**Which of the crystals that contain oxygen has the wanted effective electron mass**

Using VASP with r2SCAN, we calculate the effective electron mass of 10 crystals that contain oxygen one at a time, until one reaches 1.221 mₑ within 0.040 mₑ. We take the crystal structures as relaxed earlier with PBEsol. Earlier calculations provide the band gap of every candidate, which we collect here.

```
candidate,band gap (eV)
Zr2HfGeO8 (P-4m2),1.54
KSrHfBiO6 (F-43m),2.05
AgMo2BiO8 (I-4),2.28
MgCd4O5 (I-4m2),0.47
BaSrTiPbO6 (F-43m),2.09
LaYGa2O6 (P4/mmm),3.57
ZrGeO4 (P-4m2),1.56
NbVWO8 (Cm),1.63
TiO2 (P6_222),3.85
Hf3GeO8 (P2/m),3.08
```

For crystals that contain oxygen, earlier results suggest a simple trend: the band gap and the effective electron mass tend to rise together, so a larger band gap mostly means a larger effective electron mass. We let this trend guide the search. Our starting candidate is Zr2HfGeO8. Its effective electron mass turns out to be 0.377 mₑ. We are below the target, and a crystal with a larger band gap comes next: LaYGa2O6, at 3.57 eV. Its result is 0.552 mₑ. Since the value is too low, the next candidate should have a larger band gap. We take TiO2, with 3.85 eV, which gives 1.211 mₑ. That matches the target of 1.221 mₑ, so this is the crystal we wanted, and the search is complete after three runs.